Tuning the band gap of ScInN2 (R-3m) by biaxial strain in the (0001) plane

Task: find the biaxial strain in the (0001) plane at which ScInN2 (R-3m) has a band gap of 2.67 eV (tolerance 0.01 eV). Calculations are run with G0W0@PBE in VASP 6.6.1. Relaxation of the structures had been done with PBE in advance. The available settings are limited to -2, -1, 0, +1 and +2 %.

Starting at 0 %, a value of 2.64 eV is found. Result too low. A second setting, -1 %, is tested to fix the direction. It gives 2.71 eV. The search ends without a match. -1 % and 0 % are adjacent settings whose results bracket the target of 2.67 eV, yet both fall outside the tolerance. 0 % comes closest, at 2.64 eV. Linear interpolation between them gives about -0.4 % for the target.